### Mean nearest-neighbour distance among crystals that contain selenium

The search looks among 12 crystals that contain selenium for one with a mean nearest-neighbour distance of 2.66 Å ± 0.01 Å. Candidates are calculated one by one with BLYP+D3(BJ) in SIESTA 5.4.2.

The mean atomic mass of each candidate is known in advance:

```
candidate	structure	mean atomic mass (u)
Cd3TeSeS	Imm2	96.0
In2TeSe	P-6m2	109.1
Zn3TeSeS	Imm2	72.5
MgHg4Se5	I-4m2	122.2
CdSe	wurtzite	95.7
In2SeS	R3m	85.2
Zn5TeSe4	I-4m2	77.0
Mg3TeSeS	Imm2	51.9
Mg2ZnCdSe4	P3m1	67.8
Ga2SeS	P6_3mc	62.6
CdSe	zinc blende	95.7
AlSe	P6_3mc	53.0
```

Within crystals that contain selenium, earlier results link a higher mean atomic mass to a larger mean nearest-neighbour distance in most cases. Candidates are chosen with this in mind. The first candidate is Ga2SeS, with a mean nearest-neighbour distance of 2.43 Å. The result falls short of the target. Moving to a higher mean atomic mass, we take In2TeSe (109.1 u), which gives 2.78 Å. The result exceeds the target. Moving to a lower mean atomic mass, we take In2SeS (85.2 u), which gives 2.64 Å. Below target, so the search moves to CdSe (wurtzite), with a higher mean atomic mass (95.7 u), and obtains 2.66 Å. With this result the crystal in question is found, after four runs.